### Searching crystals that contain indium for one with the wanted elastic constant C11

The question was which of these 11 crystals that contain indium reaches an elastic constant C11 of 326.8 GPa, give or take 10.0 GPa. I worked through them one by one with PBE in the unnamed plane-wave code. The table below lists the volume per atom of each candidate, which I took from earlier calculations.

```
candidate	structure	volume per atom (Å³)
YIn2BN4	I4/mmm	12.67
Ga2In3P5	I-4m2	24.12
YScInN3	P3m1	13.07
LiIn2CuS4	I-4	22.51
InAuSn2	P-3m1	27.47
InSb	wurtzite	36.53
In2CS	R3m	21.55
In2CdSe4	I-4	30.38
GaInS2	P4/mmm	20.89
InN	wurtzite	16.07
Sc3InN4	I4/mmm	11.89
```

The choice was guided by earlier results on crystals that contain indium: those with a larger volume per atom mostly have a lower elastic constant C11.

I started with Ga2In3P5, whose elastic constant C11 came out at 121.0 GPa. As the last result was too low, the search moved to a smaller volume per atom and took Sc3InN4 (11.89 Å³), giving 331.2 GPa. So this one fits, and I did not need to look further.